Exercise: find the share of K replaced by Cs for which the mean nearest-neighbour distance of KNaSe (half-Heusler) equals 3.254 Å to within 0.010 Å. We use r2SCAN, as implemented in GPAW. The allowed settings are 0, 25, 50, 75 and 100 %, and no others.

The first run is at 25 %. It gives 3.174 Å. We are below the target. To find the direction, we make a second run at 50 %. It yields 3.250 Å. The value matches the target within the tolerance. The search is complete after two runs.